The question here is which of 13 crystals that contain tin has an elastic constant C44 of 206.06 GPa, to within 3.00 GPa. I calculated the elastic constant C44 of the candidates one after another with r2SCAN, using the unnamed code. The mean nearest-neighbour distance of every candidate is known from earlier calculations and is given in the following table.

| candidate | mean nearest-neighbour distance (Å) |
|---|---|
| ZrSnTe (P4/nmm) | 3.01 |
| SiSn (R-3m) | 2.55 |
| Ti3SnC (Pm-3m) | 2.29 |
| SiSn4 (R-3m) | 2.70 |
| Ba3ZrSn2O9 (P-3m1) | 2.24 |
| Sn2SeS3 (R-3m) | 2.60 |
| SnPbO3 (cubic perovskite) | 2.21 |
| SiSn (NiAs type) | 2.83 |
| PtSn2 (fluorite) | 2.81 |
| Sn4Se3S5 (R3m) | 2.61 |
| Mg3Sn2S2 (R-3m) | 2.65 |
| SnO2 (rutile) | 2.06 |
| Si4SnC5 (I-4m2) | 1.92 |

Earlier results for crystals that contain tin show that those with a larger mean nearest-neighbour distance mostly have a lower elastic constant C44. I used this trend to guide the choice of candidates.

1. I began with ZrSnTe and found an elastic constant C44 of 54.91 GPa.
2. This is too low, so I turned to a crystal with a smaller mean nearest-neighbour distance: SnO2, whose mean nearest-neighbour distance is 2.06 Å. It gave 99.51 GPa.
3. That is too low. Moving to a smaller mean nearest-neighbour distance, I calculated Si4SnC5, whose mean nearest-neighbour distance is 1.92 Å, and found 206.05 GPa.

With this result inside the tolerance, I identified this crystal as the one sought.